The question is which of 10 crystals of space group Pm-3m has a shear modulus of 39 GPa, within 4 GPa. The shear modulus is calculated with PBE in GPAW, for one candidate at a time.

Below, the volume per atom of each candidate is given. All values stem from earlier calculations.

| candidate | volume per atom (Å³) |
|---|---|
| Fe3SnC | 11.332 |
| Co3PbC | 11.912 |
| Y4PN3 | 16.866 |
| Rb4Br3Cl | 41.850 |
| ScAl3N4 | 9.383 |
| Sc3GaC | 17.948 |
| Sc3TlC | 18.798 |
| Sc3AlC | 18.297 |
| Sc3GaSi | 24.505 |
| Sc3GaGe | 25.223 |

Among crystals of space group Pm-3m, the volume per atom and the shear modulus mostly move in opposite directions. So a larger volume per atom points to a lower shear modulus. This guides the next choice.

1. The search begins with Y4PN3, which gives 96 GPa.
2. The value is too high. So the search moves to a larger volume per atom. The next candidate is Sc3GaSi (24.505 Å³), which gives 39 GPa.

Sc3GaSi gives 39 GPa, which meets the target.